Goal: a Debye temperature of 485.54 K ± 10.00 K among 13 crystals of three elements. Candidates are calculated one by one (PBEsol, the unnamed code). Known mean atomic mass of each candidate:

| candidate | mean atomic mass (u) |
|---|---|
| MgZn2O3 (P3m1) | 34 |
| LaHfN2 (R-3m) | 86 |
| NbAl5Ni2 (I4/mmm) | 43 |
| Al2NiRu (Heusler) | 53 |
| Ge3Sn3N8 (R-3m) | 49 |
| ZrTaCu2 (P-6m2) | 100 |
| Cu2AgPt (I4/mmm) | 108 |
| TaNbW2 (F-43m) | 160 |
| Mg3Zn2O5 (C2/m) | 28 |
| WSiC2 (P6_3mc) | 59 |
| TaFeRu2 (Heusler) | 110 |
| InAu2Sn (P-6m2) | 157 |
| PdMoSi2 (P4/mmm) | 65 |

The choice is guided by earlier results for crystals of three elements: a higher mean atomic mass mostly means a lower Debye temperature.

1. Ge3Sn3N8 comes first and yields 590.76 K.
2. Too high, hence LaHfN2, with mean atomic mass 86 u, which is higher. It gives 481.35 K.

The result meets 485.54 K within the tolerance, and this crystal is the one looked for.